## Screening of crystals of space group F-43m that contain oxygen for a target band gap

To identify a crystal with a band gap of 5.067 eV (tolerance 0.200 eV) among 10 crystals of space group F-43m that contain oxygen, G0W0@PBE calculations were run in VASP for one candidate at a time. These calculations were performed on structures previously relaxed with PBEsol.

The search was guided by the known mean atomic mass of each candidate, given in the table below.

<table>
<tr><th>candidate</th><th>mean atomic mass (u)</th></tr>
<tr><td>BaTaSbO6</td><td>59.6</td></tr>
<tr><td>BaCaZrHfO6</td><td>54.3</td></tr>
<tr><td>BaSrZnWO6</td><td>57.0</td></tr>
<tr><td>ZrSiO4</td><td>30.6</td></tr>
<tr><td>KSrHfBiO6</td><td>61.0</td></tr>
<tr><td>TiSiO4</td><td>23.3</td></tr>
<tr><td>BeWO4</td><td>42.8</td></tr>
<tr><td>HfSiO4</td><td>45.1</td></tr>
<tr><td>CsCaHfNbO6</td><td>54.0</td></tr>
<tr><td>BaNaSrClO6</td><td>37.9</td></tr>
</table>

The choice was guided by earlier results for crystals of space group F-43m that contain oxygen, in which a higher mean atomic mass mostly went with a smaller band gap.

The initial candidate, BeWO4, gave a band gap of 7.151 eV.

The next candidate, BaTaSbO6, was chosen for its higher mean atomic mass of 59.6 u, because the previous value was too high. It gave 4.405 eV.

Fitting a straight line to the last two points gave a mean atomic mass of roughly 55.5 u for the target. The candidate nearest to this, BaCaZrHfO6 (54.3 u), gave 5.017 eV.

This matched the target of 5.067 eV within the tolerance, so this crystal was the one being looked for.